## Locating the biaxial strain in the (0001) plane that gives Mg3CdTeS3 (P3m1) a chosen volume per atom

This brief seeks the biaxial strain in the (0001) plane that brings the volume per atom of Mg3CdTeS3 (P3m1) to 26.08 Å³ within 0.04 Å³, using r2SCAN in VASP. The choice of setting is confined to -1, 0, +1 and +2 %.

The search starts at 0 %, which gives 25.79 Å³.
So far the value is too low. It is known that stretching a crystal usually gives it more volume. Accordingly, +1 % is tried next and gives 26.08 Å³.
That is close enough to 26.08 Å³, and the search finishes here.